# Adjusting the biaxial strain in the (001) plane to reach a wanted density in Ga2SbP (P-4m2)

Exercise: find the biaxial strain in the (001) plane for which the density of Ga2SbP (P-4m2) equals 4.96 g/cm³ to within 0.01 g/cm³. We use PBE, as implemented in VASP. Runs are possible only at the settings -2.4, -1.2, 0, +1.2 and +2.4 %.

Start with a run at -1.2 %. This gives 4.89 g/cm³.

We have a value that is too low. It is known that stretching a crystal usually lowers its density. That points the search toward -2.4 %. With -2.4 % we obtain 4.96 g/cm³. The tolerance is met. The search took two runs.